Using PBEsol in VASP 6.6.1, we calculated the maximum zone-centre phonon frequency without LO shift for one candidate at a time in order to find which of 11 crystals of space group P6_422 reaches 212 cm⁻¹ within 30 cm⁻¹.

The table below gives the mean nearest-neighbour distance of every candidate as known from previous calculations.

```
candidate  mean nearest-neighbour distance (Å)
NbSi2                                   2.5712
MgTe                                    2.8125
WSi2                                    2.5623
SiO2                                    1.6169
MoSi2                                   2.5528
CrPb2                                   3.1589
MoPb2                                   2.9565
CrSi2                                   2.4535
VSi2                                    2.4713
CdTe                                    2.8376
TiO2                                    1.8083
```

For crystals of space group P6_422, previous calculations indicate that those with a larger mean nearest-neighbour distance mostly have a lower maximum zone-centre phonon frequency without LO shift, and the next candidate was chosen on this basis. TiO2 was calculated first, with a maximum zone-centre phonon frequency without LO shift of 975 cm⁻¹. Since the value was too high, MgTe was calculated next, its mean nearest-neighbour distance of 2.8125 Å being larger. The result was 295 cm⁻¹. Linear estimation from the two most recent results points to a mean nearest-neighbour distance of about 2.9351 Å. Among the remaining crystals, MoPb2, with 2.9565 Å, is closest and gave 156 cm⁻¹. A straight line through the last two results places the target at a mean nearest-neighbour distance of about 2.8985 Å. Of the remaining candidates, CdTe (2.8376 Å) comes closest, and it gave 170 cm⁻¹. On the basis of the results obtained so far and the rule that guided the search, the sought crystal should have a mean nearest-neighbour distance between 2.8125 Å and 2.8376 Å. None of the untried candidates falls within this range. The closest value found was that of CdTe, at 170 cm⁻¹.